Among 13 crystals that contain germanium, one with a density of states near the Fermi level of 0.459 states/eV per atom, within 0.020 states/eV per atom, was sought. Each candidate was calculated in turn with LDA in Quantum ESPRESSO 7.5. The structures used here had first been relaxed with rev-vdW-DF2.

The mean atomic mass was available for all candidates before the search and is shown in the following table.

\begin{tabular}{lrr}
\hline
candidate & structure & mean atomic mass (u) \\
\hline
Si5GeC4 & R3m & 26.1 \\
GePb2C3 & P3m1 & 87.2 \\
GeSe & NiAs type & 75.8 \\
In4GeC2 & R3m & 79.4 \\
SnGeSiC & R3m & 57.9 \\
Hf2Si3GeC4 & R3m & 56.2 \\
Cr2GePbO6 & P4mm & 48.0 \\
GeSn2C & P-6m2 & 80.5 \\
GePb5C4 & R3m & 115.7 \\
GePbSe3 & R3m & 103.3 \\
GePb & R-3m & 139.9 \\
Ga2Ge2Te5 & P-3m1 & 102.5 \\
TaGe & R-3m & 126.8 \\
\hline
\end{tabular}

Candidates were chosen using a trend seen in earlier results for crystals that contain germanium, where a higher mean atomic mass mostly came with a higher density of states near the Fermi level.

The first calculation, for GeSe, gave a density of states near the Fermi level of 0.149 states/eV per atom. Being too low, this pointed to a crystal with a higher mean atomic mass. The choice was TaGe, with 126.8 u, and it gave 0.736 states/eV per atom. The straight line through the two latest results met the target at a mean atomic mass of about 102.7 u, and Ga2Ge2Te5, at 102.5 u, was the nearest candidate left. It gave 0.396 states/eV per atom. A linear estimate from the last two results placed the target near a mean atomic mass of 107.0 u. The closest remaining candidate was GePbSe3, at 103.3 u, which gave 0.465 states/eV per atom. This crystal satisfied the target within the tolerance, and no further candidates were checked.